### Band gap of ZrTiO4 (P2/c) as a function of thickness of a film with (001) faces

The question addressed here is at which thickness of a film with (001) faces the band gap of ZrTiO4 (P2/c) comes to 2.52 eV, allowing a deviation of 0.04 eV. Calculations with PBE+U, run in SIESTA, are used to answer it. The settings available for runs are 5.1, 7.6, 10.2 and 12.7 Å, and each run uses exactly one of them.

Starting at 12.7 Å, the value obtained is 2.34 eV. The search began at one end of the settings, where the result turned out too low. Only one direction was left open after that, and the following run, at 10.2 Å, gave 2.38 eV. Moving in the same direction as before, since the previous step fell short, the next run at 7.6 Å yields 2.51 eV. That result lies close enough to the target of 2.52 eV, and no further runs were needed.